This section records a search among 14 crystals of space group P4/mmm for one with a longitudinal speed of sound of 4.1 km/s, within 0.1 km/s. Each candidate was calculated in turn with MACE-MPA-0 in MACE. Below, each candidate is listed with its known mean atomic mass.

| candidate | mean atomic mass (u) |
|---|---|
| PtRuW6 | 175 |
| Sr2CaPbO | 88 |
| FePdPt2 | 138 |
| Hf2VRh | 128 |
| SbBrO2 | 58 |
| La2Ga8Co | 81 |
| NbVC2 | 42 |
| FeCo6Pt7 | 127 |
| CaZrSeO2 | 48 |
| BaSrTaSnO6 | 62 |
| ZrNiSi2 | 52 |
| Co2NiIr | 92 |
| AuPt | 196 |
| Cs2AgSbI6 | 126 |

For crystals of space group P4/mmm, earlier results indicate that a higher mean atomic mass mostly goes with a smaller value of longitudinal speed of sound, and I chose the candidates with this in mind. For the first candidate, AuPt, the longitudinal speed of sound is 3.4 km/s. The result lies below the target, so the next candidate was PtRuW6, with a lower mean atomic mass of 175 u. Its result is 4.2 km/s. So this is the crystal that the search was meant to find, reached after two runs.